The question was which of 13 crystals of space group P3m1 had an effective electron mass of 0.063 mₑ, within 0.010 mₑ. It was answered by LDA calculations in VASP 6.6.1, one candidate after another. The table below lists the minimum direct gap of the candidates, taken from earlier calculations.

```
candidate  minimum direct gap (eV)
HfSiC2                       1.246
MgZn3O4                      1.215
MgZnSe2                      1.585
HfCdN2                       1.292
Al2BAsP2                     0.630
Si7SnC8                      2.276
Al3AsP2                      2.376
ScInO3                       2.354
LaAlO3                       2.793
ScGaIn4N6                    0.460
Al4TeSe2S                    1.233
ZnHgS2                       0.358
Mg3TeS2                      1.203
```

Candidates were chosen using a trend seen in earlier results for crystals of space group P3m1, where a larger minimum direct gap mostly came with a larger effective electron mass.

The first calculation, for Al3AsP2, gave an effective electron mass of 0.315 mₑ. The value exceeded the target, so the search moved to a smaller minimum direct gap, taking Al2BAsP2 (0.630 eV). It gave 0.331 mₑ. For Al2BAsP2, the value moved the wrong way despite the rule of thumb, which showed that the minimum direct gap was not the only factor. The search was continued. Being too high, this pointed to a crystal with a smaller minimum direct gap. The choice was ZnHgS2, with 0.358 eV, and it gave 0.060 mₑ. This was the crystal that had been looked for, and the search ended after three runs.